### Finding the biaxial strain in the (0001) plane that gives Al2O3 (R-3c) a chosen band gap

For Al2O3 (R-3c), which biaxial strain in the (0001) plane gives a band gap of 8.740 eV, to within 0.060 eV? Calculations with G0W0@PBE, run in VASP, will tell us. The crystal structures had been relaxed with PBE before these calculations were carried out. The set of available settings is limited to -2, -1, 0, +1 and +2 %.

We start at 0 %, which gives 8.511 eV.

That value is too low, but a single run does not show in which direction to move. A second run at +2 % gives 7.806 eV.

A straight line through the last two runs reaches the target at about -0.6 %. The nearest available setting is -1 %, which gives 8.780 eV.

That is within the tolerance, so the search finishes after three runs.